We look for the biaxial strain in the (001) plane at which the minimum direct gap of Ga4As3P (Amm2) reaches 0.75 eV, within 0.02 eV, and answer this with PBEsol+SOC calculations in GPAW. We relax the crystal structures with r2SCAN before these calculations. At present the workflow accepts just the settings -3, -1.5, 0, +1.5 and +3 %.

We begin with a run at 0 %, which gives 0.64 eV. This is too low, and one run does not show which way to go, so we make a second run at -1.5 %. It gives 0.72 eV.

The last step goes the right way but not far enough, so we continue to -3 %. It gives 0.76 eV. The run at -3 % gives 0.76 eV and meets the target of 0.75 eV. The search takes three runs.